For La (fcc), I need the biaxial strain in the (001) plane that brings the Fermi velocity to 4.796 ×10⁵ m/s, within 0.020 ×10⁵ m/s. The runs use PBE in SIESTA. Before computing the values, I relaxed the structures with PBEsol. Runs are possible at -2, -1, 0, +1 and +2 % only.

At 0 % the result is 4.889 ×10⁵ m/s. Too high. One run does not show which way to go, so I try -1 %. It gives 4.986 ×10⁵ m/s.

A straight line through the last two runs reaches the target at about +1.0 %. The nearest setting available is +1 %, which gives 4.793 ×10⁵ m/s. That meets the target of 4.796 ×10⁵ m/s, and I end the search.